**Finding a crystal with a chosen bulk modulus among crystals of the Cu3Au type**

We search 14 crystals of the Cu3Au type for one with a bulk modulus of 271.95 GPa, allowing 8.00 GPa either way. Each candidate is calculated on its own, with PBEsol in Quantum ESPRESSO. From earlier calculations we already know the mean nearest-neighbour distance of each candidate. Here they are:

```
candidate,mean nearest-neighbour distance (Å)
TaRh3,2.7201
ScIn3,3.1491
ScGa3,2.8607
Fe3Pd,2.5970
HfAl3,2.8668
NbRh3,2.7193
Pd3Rh,2.7256
Mn3Ge,2.5401
NbZn3,2.7371
TaCo3,2.5382
Co3Au,2.5789
Ag3Au,2.8679
VRh3,2.6564
AgRh3,2.7234
```

Here is a helpful pattern from earlier results: among crystals of the Cu3Au type, the bulk modulus mostly falls as the mean nearest-neighbour distance rises. So we let the mean nearest-neighbour distance guide our choice.

For NbZn3, the first one we try, the bulk modulus is 143.45 GPa. Too low. So we look for a smaller mean nearest-neighbour distance and choose Mn3Ge, at 2.5401 Å. Its result is 217.13 GPa. We are below the target, which points to a smaller mean nearest-neighbour distance. The next candidate is TaCo3, with a mean nearest-neighbour distance of 2.5382 Å, and it gives 272.58 GPa. We have found our crystal, so the search is finished.